Picking out one of the crystals that contain gallium with a given Debye temperature

Here there are 11 crystals that contain gallium, and the goal is the one whose Debye temperature comes to 361.58 K, within 10.00 K. Each candidate is calculated separately with r2SCAN, using the unnamed code.

Each candidate's mean nearest-neighbour distance is already known from earlier calculations, and the table below lists them:

```
candidate              mean nearest-neighbour distance (Å)
AlGa2In3Sb6 (C222)                                   2.718
MgGa2Te3Se (P1)                                      2.546
ZnGaAu (half-Heusler)                                2.617
AlGaSbP (P222_1)                                     2.470
Ga2Ag2TeSe3 (Fmm2)                                   2.515
ScGaSiGeO7 (P1)                                      1.741
GaInCu2O4 (P-3m1)                                    1.902
GaIn3As2P2 (Amm2)                                    2.504
GdGa3O6 (R3)                                         1.968
GaIn2As3 (P3m1)                                      2.547
HfZn3Al2Ga (C2/m)                                    2.760
```

What guides the choice is a trend in earlier results for crystals that contain gallium: where the mean nearest-neighbour distance is larger, the Debye temperature is mostly lower. We start with GaIn2As3, and its Debye temperature comes out as 271.00 K. The value is too low. The next choice is therefore AlGaSbP, which has a smaller mean nearest-neighbour distance of 2.470 Å, and its result is 357.42 K. So the search stops here, since this crystal is the one we were after, found after two runs.